This study addressed the biaxial strain in the (0001) plane required for a mean nearest-neighbour distance of 2.564 Å in Al3AsP2 (P-3m1), within 0.002 Å. The mean nearest-neighbour distance was calculated with PBEsol using GPAW 26.7.0. Only the settings 0, +1, +2 and +3 % were available for the calculations.

The starting point was +2 %, with a result of 2.551 Å. Because stretching a crystal usually moves its atoms apart and the last result was too low, the search proceeded to +3 %. This run gave 2.563 Å. This met the target of 2.564 Å within the tolerance, completing the search after two runs.